A screen of crystals of two elements for a chosen density

The task is to find, among 11 crystals of two elements, a crystal whose density is 2.79 g/cm³, within 0.30 g/cm³. Each candidate is calculated in turn with LDA as implemented in GPAW. For all candidates, the mean atomic mass is known in advance, as given in the following table.

```
candidate,structure,mean atomic mass (u)
CoMo,CsCl type,77.4
Si3Sn,P-3m1,50.7
GaS,C2/m,50.9
WO3,Cmcm,58.0
SnSe2,CdI2 type,92.2
K2O,antifluorite,31.4
Mg4Sc,I4/m,28.4
MoSi2,fluorite,50.7
RuB4,Pnnm,28.9
VRh,P4/mmm,76.9
AuPd,P4/mmm,151.7
```

In crystals of two elements, as earlier results show, those with a higher mean atomic mass mostly also have a higher density. The search is directed accordingly.

For AuPd, the first candidate, the density comes out as 16.28 g/cm³.

Since the result is too high, the next candidate should have a lower mean atomic mass. We choose K2O, with 31.4 u, and obtain 2.65 g/cm³.

For K2O we obtain 2.65 g/cm³, which meets the target after two runs.